Finding the strain along [001] under uniaxial stress at which Y2Hf2O7 (Fd-3m) reaches a set volume per atom

At which strain along [001] under uniaxial stress does the volume per atom of Y2Hf2O7 (Fd-3m) reach 12.79 Å³, within 0.01 Å³? We answer this with r2SCAN calculations in VASP. Only the settings -2, -1, 0, +1 and +2 % are available, so the search is limited to these values.

The first run, at 0 %, gives 12.91 Å³. Our value is too high, and stretching a crystal usually gives it more volume. The search therefore moves to −1 %, where we get 12.85 Å³.

A straight line through the last two runs reaches the target at about −2.0 %. The nearest available setting is −2 %, which gives 12.79 Å³. This meets the target of 12.79 Å³ within the tolerance. The search is complete.